The aim is to find the pressure at which LaCu2 (P6/mmm) has a change in volume per atom of -10.588 %, within 0.400 %. Each run is an optB88-vdW calculation in SIESTA. The choice of setting is restricted to 2.5, 5, 7.5 and 10 GPa.

A first calculation at 7.5 GPa yields -8.643 %.
Too high. To find the direction, a second run follows at 5 GPa, giving -5.984 %.
The last two results, joined by a straight line, reach the target at about 9.3 GPa. At 10 GPa, the nearest available setting, the result is -10.667 %.
That meets the target of -10.588 %. Search complete.

All runs from the text above, in order of execution, are collected in the table below.

| pressure (GPa) | change in volume (%) |
|---|---|
| 7.5 | -8.643 |
| 5 | -5.984 |
| 10 | -10.667 |